**Finding the biaxial strain in the (100) plane that sets the volume per atom of Ba2TaBiO6 (C2/m)**

This search finds the biaxial strain in the (100) plane for which the volume per atom of Ba2TaBiO6 (C2/m) equals 15.39 Å³ within 0.02 Å³. Calculations: WC, SIESTA 5.4.2. The search is limited to -1.5, -1, -0.5 and 0 %. Runs at other settings are not possible.

At 0 %, the first run gives 15.71 Å³. The value so far is too high. Since stretching a crystal usually gives it more volume, the next setting is -1 %. It gives 15.50 Å³. A linear estimate from the last two runs points to about -1.52 %. We run the nearest setting, -1.5 %, and get 15.40 Å³. The result meets the tolerance. We stop here.